Determining the strain along [010] under uniaxial stress needed for a given band gap of ZrHfO4 (Pc)

This section shows how the strain along [010] under uniaxial stress needed for a band gap of 4.02 eV in ZrHfO4 (Pc) can be found by calculation. We accept a deviation of 0.01 eV and use PBE in VASP. Only the settings 0, +0.8, +1.6 and +2.4 % are available for the calculations.

A first calculation is made at 0 %. The result is 3.97 eV.

With the first run at an end of the range and its result too low, the remaining candidates lie on one side. +0.8 % is run next and gives 3.99 eV.

We moved the right way, but not far enough. The next run is therefore at +1.6 %, further on, and gives 4.02 eV.

This lies within the tolerance, and we stop the search at this point.